### Strain along [0001] under uniaxial stress required for a target transverse strain in NbPt6Mo (P-6m2)

Calculations with PBEsol, carried out in GPAW 26.7.0, were used to determine the strain along [0001] under uniaxial stress at which the transverse strain of NbPt6Mo (P-6m2) equals 0.48 % within 0.06 %. The search is restricted to the computed settings, namely -2, -1, +1 and +2 %.

Starting at +1 %, the value obtained is −0.27 %. As a crystal that is stretched in one direction usually shrinks across it, and the value obtained so far was too low, the search continued with −2 %. The result was 0.60 %. The target lies between the results at −2 % and +1 %, so the next run is made at −1 %, between them. It gives 0.29 %. The closest result, 0.60 %, was obtained with −2 %, but it is not within the tolerance. Neither is the result of the neighbouring setting. The two settings, −2 % and −1 %, give values on either side of 0.48 %, and a linear estimate places the target at approximately −1.6 %.

The runs described above are listed in the table below in the order in which they were carried out.

```
strain (%)	transverse strain (%)
1	-0.27
-2	0.60
-1	0.29
```